For GeSeS (single layer), the biaxial strain in its plane is adjusted until the calculated film height lies within 0.01 Å of 2.91 Å. All runs use MACE-MPA-0 in MACE. Calculations are available only at the following settings: -3, -1.5, 0, +1.5 and +3 %.

Starting at 0 %, the result is 2.95 Å. Too high. With one point the direction is undetermined, so the next run is at -3 %: 2.99 Å. A straight line through the two most recent runs puts the target at roughly +3.0 %. The next run uses +3 %, the closest possible setting, and yields 2.91 Å. The deviation from 2.91 Å is within the tolerance. The search is complete after three runs.